## Searching among crystals that contain niobium for a wanted Debye temperature

The task is to find, among 11 crystals that contain niobium, a crystal with a Debye temperature of 425 K, give or take 20 K. Calculations with PET-OMAD-S, carried out in UPET, are made for one candidate after another. Earlier calculations give the volume per atom of each candidate, and these values are listed in the table below.

```
candidate     structure  volume per atom (Å³)
NbVN2              Pmm2                 9.566
Ti3NbC4           Pm-3m                10.188
NbRuCN            P-6m2                11.803
Hf2NbC3          I4/mmm                11.785
NbFeAs     half-Heusler                15.016
TaNbN2              P-6                11.292
Li3NbS4           P-43m                27.320
TaNbC2               Cm                10.990
NbRhSi     half-Heusler                16.617
Zr2TaNbN4        P2_1/m                11.028
NbW2        cubic Laves                17.104
```

Among crystals that contain niobium, a larger volume per atom has mostly gone together with a lower Debye temperature in earlier results, and the search uses this to decide which candidate to try.

For the first candidate, Ti3NbC4, the Debye temperature is found to be 808 K. That result is too high, so a crystal with a larger volume per atom comes next: NbW2, whose volume per atom is 17.104 Å³. It gives 315 K. A linear estimate from the last two results places the target at a volume per atom of roughly 15.561 Å³. Among those left, NbFeAs, with 15.016 Å³, is nearest, and its result is 422 K. With that, the search is over, since this crystal matches the target within the tolerance after three runs.